Finding the biaxial strain in the (001) plane that gives ZnSe (zinc blende) a chosen density

Which biaxial strain in the (001) plane gives ZnSe (zinc blende) a density of 5.425 g/cm³, within 0.007 g/cm³? This is found by calculation, with r2SCAN+D3(BJ) in VASP. No setting other than -1.5, -0.75, 0, +0.75 and +1.5 % can be run.

At +1.5 %, the first calculation gives 5.291 g/cm³. So far the result is too low. It is known that stretching a crystal usually lowers its density. The search therefore moves to 0 %, which gives 5.353 g/cm³.

Drawing a straight line through the last two results puts the target near -1.74 %. At -1.5 %, the nearest available, the value is 5.422 g/cm³. The result is within the tolerance. The search is complete after three runs.